Goal: a density of 12.378 g/cm³ (within 0.030 g/cm³) for Pt3IrSi4 (Pm), reached by changing the biaxial strain in the (010) plane. Calculations were done with PBE in CP2K 2026.2. Only the settings -2.4, -1.2, 0, +1.2 and +2.4 % were available for the runs.

A first run was made at +2.4 % and gave 12.002 g/cm³. Because stretching a crystal usually lowers its density and the last result was too low, the next setting followed directly: +1.2 %. Its run gave 12.119 g/cm³. Drawing a straight line through the last two results put the target near -1.5 %. The closest setting we could use was -1.2 %. It gave 12.375 g/cm³. It lay within the tolerance, and the search stopped there.